I sought the biaxial strain in the (0001) plane at which the mean nearest-neighbour distance of GeBi2Sb2Te7 (P-3m1) comes to 3.075 Å with a tolerance of 0.001 Å, running rev-vdW-DF2 calculations in Quantum ESPRESSO 7.5 at several settings. The available data are limited to the settings 0, +0.5, +1 and +1.5 %.

At 0 %, the starting point, the result is 3.059 Å. The search has so far produced a value that is too low. As stretching a crystal usually moves its atoms apart, the setting to try next is +0.5 %. Its result is 3.065 Å. From the last two runs, a linear estimate puts the target at roughly +1.33 %. At +1.5 %, the nearest available setting, the result is 3.075 Å. With this result inside the tolerance, no further runs are needed. The search took three runs.